# Finding the pressure for a target lattice parameter c in Zr3Fe4Sb2 (P-62m)

The workflow varies the pressure for Zr3Fe4Sb2 (P-62m). It stops when the calculated lattice parameter c is within 0.002 Å of 3.959 Å. All runs use PET-OMAD-S in UPET. The available settings are limited to 0, 1.5, 3, 4.5 and 6 GPa.

The first run is at 0 GPa. It gives 3.978 Å.
The current value is too high. It is known that pressure usually shortens the lattice parameters. The search therefore moves to 1.5 GPa, which gives 3.968 Å.
A linear estimate from the last two runs puts the target near 2.8 GPa. The closest setting that can be used is 3 GPa. It gives 3.958 Å.
This meets the tolerance. The workflow ends the search.